We search 13 films with (110) faces for a crystal whose ionisation energy is 5.97 eV to within 0.10 eV. Each candidate is calculated separately with HSE06@PBE, using GPAW 26.7.0. The atomic positions and cell shapes had already been relaxed with r2SCAN, not with the method used for these calculations. Earlier calculations provide the band gap of all candidates, listed here.

```
candidate      crystal structure    film  band gap (eV)
BeSiAs2(110)               I-42d  11.3 Å          1.083
SnS2(110)                  I-42d  13.6 Å          2.616
AlPO4(110)                C222_1   5.1 Å          7.702
GaP(110)             zinc blende   9.7 Å          1.650
LiCl(110)              rock salt  19.7 Å          6.398
SnSeS(110)                  Imma   8.0 Å          1.502
TlI(110)               CsCl type  11.9 Å          2.440
NaNO2(110)                  Imm2   9.1 Å          4.473
CsKF2(110)                P4/mmm   5.7 Å          6.125
BeSe(110)            zinc blende  14.6 Å          3.252
Cs2SnCl6(110)              Fm-3m   3.7 Å          4.519
CdSnP2(110)                I-42d   4.2 Å          2.030
NaSbO2(110)                 C2/c   9.2 Å          2.808
```

For films with (110) faces, earlier results suggest that the ionisation energy is mostly higher where the band gap is larger. We use this as a guide. We start with BeSe(110), which gives 6.44 eV. This is too high, so we move to a crystal with a smaller band gap: TlI(110), with 2.440 eV. It gives 5.99 eV. This matches the target of 5.97 eV within the tolerance, so this crystal is the one we were looking for, found after two runs.